## Adjusting strain along [110] under uniaxial stress to reach a target Drude plasma energy in NbC (rock salt)

The aim is to find the strain along [110] under uniaxial stress that brings the Drude plasma energy of NbC (rock salt) to 7.52 eV, to within 0.01 eV. Each run is a calculation with PBEsol in VASP. Calculations are available only at -1.2, 0, +1.2 and +2.4 %.

The search begins at 0 %, which gives 7.57 eV. The value is too high, and a single run does not tell which direction to take, so a second run follows at −1.2 %, giving 7.64 eV. The last two runs, joined by a straight line, point to about +0.9 %. The nearest setting on offer is +1.2 %. It gives 7.56 eV. A linear estimate from the two latest runs gives about +2.4 %. Running at +2.4 %, the closest available setting, yields 7.52 eV. Since the value is now within the tolerance, no further runs are needed. The search took four runs in all.